Dependence of the mean nearest-neighbour distance of Li5SbO5 (C2/m) on the strain along [001] under uniaxial stress

Calculations with PBEsol, performed in VASP, are used to find the strain along [001] under uniaxial stress at which Li5SbO5 (C2/m) has a mean nearest-neighbour distance of 1.959 Å, allowing a deviation of 0.002 Å. Calculations are available only at the settings -3, -1.5, 0, +1.5 and +3 %.

A first calculation at 0 % gives a value of 1.969 Å. At this stage the value was too high. It is known that stretching a crystal usually moves its atoms apart. The search therefore turned to -1.5 %, and the result was 1.958 Å. Since this value is within the tolerance of the target value, no further runs are needed. An interpolation between the calculated points places the exact value of 1.959 Å at roughly -1.36 %.